Using PBEsol in VASP 6.6.1, we calculate the maximum zone-centre phonon frequency without LO shift of LaZn (CsCl type) at several settings of the pressure, looking for the one that gives 131.58 cm⁻¹ within 1.00 cm⁻¹. Runs are available at 0, 2, 4 and 6 GPa and at no other settings.

Starting at 4 GPa, the calculation returns 138.08 cm⁻¹. We are above the target, so we need a second point to see the trend. At 6 GPa we get 144.96 cm⁻¹. A linear estimate from the last two runs points to about 2.1 GPa. The nearest setting available is 2 GPa, and there the result is 131.08 cm⁻¹. This result is close enough to the target, so the search stops after three runs.

It helps to collect all the runs in one place, so the table below gives them in the order they were made.

| pressure (GPa) | max. phonon at Γ, no LO shift (cm⁻¹) |
|---|---|
| 4 | 138.08 |
| 6 | 144.96 |
| 2 | 131.08 |